**Screening crystals that contain nitrogen for a target Young's modulus**

Calculations with PET-OMAD-S+D3(BJ) in UPET, done for one candidate at a time, are used to find which of 10 crystals that contain nitrogen has a Young's modulus of 353.3 GPa, within 7.0 GPa.

For each candidate, earlier calculations provide the formation energy:

```json
[
  {"candidate": "Y2Al3GaN6 (P3m1)", "formation energy (eV/atom)": -1.27},
  {"candidate": "Hf3Ge3N8 (P-6)", "formation energy (eV/atom)": -0.84},
  {"candidate": "YSc2AlN4 (Cccm)", "formation energy (eV/atom)": -1.79},
  {"candidate": "Zn2GeSnN4 (Pc)", "formation energy (eV/atom)": -0.27},
  {"candidate": "YGaIn4N6 (P-3m1)", "formation energy (eV/atom)": -0.32},
  {"candidate": "Sc2Ga3InN6 (P-3m1)", "formation energy (eV/atom)": -0.85},
  {"candidate": "Y2ScGaN4 (R3m)", "formation energy (eV/atom)": -1.56},
  {"candidate": "Si5PbN8 (Pm)", "formation energy (eV/atom)": -0.82},
  {"candidate": "YInB2N4 (R3m)", "formation energy (eV/atom)": 0.16},
  {"candidate": "Sc5GaIn2N8 (Cm)", "formation energy (eV/atom)": -1.38}
]
```

Since earlier results for crystals that contain nitrogen show a lower Young's modulus mostly where the formation energy is higher, the candidates are chosen with this in mind.

First comes Y2ScGaN4, whose Young's modulus comes out as 230.2 GPa. Since the result is too low, the next candidate has a lower formation energy. YSc2AlN4, with -1.79 eV/atom, gives 350.3 GPa. With this crystal found, the search is complete after two runs.